# Matching a wanted substitution energy within a set of boron-doped crystals that contain sulfur

Among 8 boron-doped crystals that contain sulfur, one with a substitution energy of 0.890 eV, within 0.100 eV, is sought. Calculations with MACE-MPA-0 in MACE 0.3.16 are run one candidate at a time. For each candidate, earlier calculations provide the change in volume per atom. These values are given in the table.

<table>
<tr><th>candidate</th><th>crystal structure</th><th>defect</th><th>change in volume (%)</th></tr>
<tr><td>ZnS</td><td>zinc blende</td><td>B-doped, cell of 54 atoms</td><td>-2.1</td></tr>
<tr><td>Nb2CS</td><td>P6_3/mmc</td><td>B-doped, cell of 32 atoms</td><td>-0.3</td></tr>
<tr><td>Zn3Hg3Te2Se3S</td><td>P31m</td><td>B-doped, cell of 36 atoms</td><td>-2.0</td></tr>
<tr><td>ZnAlGaS4</td><td>I-4</td><td>B-doped, cell of 35 atoms</td><td>-3.3</td></tr>
<tr><td>Zr2CS</td><td>P6_3/mmc</td><td>B-doped, cell of 32 atoms</td><td>0.7</td></tr>
<tr><td>SiGeS4</td><td>I-4</td><td>B-doped, cell of 30 atoms</td><td>-2.9</td></tr>
<tr><td>Ni2SeS</td><td>P-6m2</td><td>B-doped, cell of 36 atoms</td><td>-1.7</td></tr>
<tr><td>Nb4PC2S</td><td>P-6m2</td><td>B-doped, +2.4% biaxial strain in the (0001) plane, cell of 32 atoms</td><td>0.1</td></tr>
</table>

Among boron-doped crystals that contain sulfur, a larger change in volume per atom mostly goes with a lower substitution energy. This follows from earlier results and guides the search.

First, B-doped ZnAlGaS4 is calculated. The result is 2.134 eV.

The result is above the target. The next choice is B-doped Ni2SeS, with a larger change in volume per atom of -1.7 %. It gives 0.842 eV.

This is the crystal we were looking for. No more candidates are needed.